Screening crystals that contain selenium for a wanted mean nearest-neighbour distance

Here there are 13 crystals that contain selenium, and the goal is the one whose mean nearest-neighbour distance comes to 2.372 Å, within 0.020 Å. Each candidate is calculated separately with PBE, using GPAW.

We already know the mean atomic mass of all the candidates:

```json
[
  {"candidate": "NiCuSe2 (P3m1)", "mean atomic mass (u)": 70.0},
  {"candidate": "ZrHfSe4 (Pmmn)", "mean atomic mass (u)": 97.6},
  {"candidate": "MnSe (R-3m)", "mean atomic mass (u)": 67.0},
  {"candidate": "ScZn2Se3F (P-6m2)", "mean atomic mass (u)": 61.7},
  {"candidate": "CsCrP2Se7 (C2)", "mean atomic mass (u)": 72.7},
  {"candidate": "Li4Y3GaSe8 (R3m)", "mean atomic mass (u)": 62.2},
  {"candidate": "Li3PSe3S (Cm)", "mean atomic mass (u)": 40.1},
  {"candidate": "BeCd3Se2S2 (P3m1)", "mean atomic mass (u)": 71.0},
  {"candidate": "MnZnSeS (P3m1)", "mean atomic mass (u)": 57.8},
  {"candidate": "InSe (I4/mcm)", "mean atomic mass (u)": 96.9},
  {"candidate": "Ge3PbTe2SeS (Pmm2)", "mean atomic mass (u)": 98.9},
  {"candidate": "ZnSiSe3 (R3c)", "mean atomic mass (u)": 66.1},
  {"candidate": "Ga4In4TeSe6S (Amm2)", "mean atomic mass (u)": 85.7}
]
```

We lean on earlier results for crystals that contain selenium here, which show that those with a higher mean atomic mass mostly also have a larger mean nearest-neighbour distance.

The first candidate is Ga4In4TeSe6S, with a mean nearest-neighbour distance of 2.634 Å.

We're above the target, so we pick ScZn2Se3F, whose mean atomic mass of 61.7 u is lower. That gives 2.523 Å.

The value lies above the target. A crystal with a lower mean atomic mass should help, so Li3PSe3S (40.1 u) is next, giving 2.283 Å.

We're below the target, so we pick MnZnSeS, whose mean atomic mass of 57.8 u is higher. That gives 2.438 Å.

Let me sum up where we are. The rule behind the search, together with the results in hand, narrows the mean atomic mass of the crystal we need to the range from 40.1 u to 57.8 u. None of the remaining untried candidates sits inside it, so the search stops here. The closest value we saw was 2.438 Å, and it belongs to MnZnSeS.